# Maximum zone-centre phonon frequency without LO shift across crystals that contain phosphorus and choice of a crystal with the wanted value

Using the unnamed code with PBEsol, the maximum zone-centre phonon frequency without LO shift was computed candidate by candidate to find which of 16 crystals that contain phosphorus comes to 609.8 cm⁻¹ within 10.0 cm⁻¹.

For reference, the table below lists the mean nearest-neighbour distance of all candidates, taken from earlier calculations.

```
candidate	structure	mean nearest-neighbour distance (Å)
Al4GaP5	I-4	2.3646
AlIn5As2P4	Cm	2.4843
Hf2PC	R3m	2.2366
Ga2BP3	Cmc2_1	2.0974
GeSnP2	I-42d	2.4471
Ga2PN	P4/mmm	2.3594
Li4PH	I4_1/a	1.9735
LiPbP	P4_2/mmc	2.5343
Ga3SbP2	P3m1	2.3965
ScBAsP	R3m	2.1418
GaIn4P5	R3m	2.4850
Ga6PN5	P3m1	1.9798
InBP2	R-3m	2.3639
Ga2SbP	P-4m2	2.4590
AlB2SbP2	P3m1	2.1185
Si3P4	P31c	2.2397
```

Since, for crystals that contain phosphorus, a larger mean nearest-neighbour distance has mostly been found together with a lower maximum zone-centre phonon frequency without LO shift, this trend served as a guide for the choice.

To begin, Si3P4 is taken, giving a maximum zone-centre phonon frequency without LO shift of 523.1 cm⁻¹. Since the value is below the target, the next choice is ScBAsP, whose mean nearest-neighbour distance is smaller at 2.1418 Å. The result is 614.0 cm⁻¹. This crystal is therefore the one sought, and the search ends here.